This section reports on a search for the pressure at which ZnS (zinc blende) attains a change in volume per atom of -1.6 %, with a tolerance of 0.2 %. All runs use r2SCAN+D3(BJ) in GPAW. The runs are restricted to 1.5, 3, 4.5 and 6 GPa, and no other settings are available.

The initial run was made at 6 GPa and produced -6.1 %. The starting setting was the most extreme one available. Its value fell short of the target. Settings on the far side do not exist, so the search moved the other way. With 3 GPa, the value is -3.3 %. A linear estimate from the last two results places the target at about 1.2 GPa. The run was made at 1.5 GPa, the closest setting available, and yielded -1.7 %. The search is therefore complete, having required three runs in total.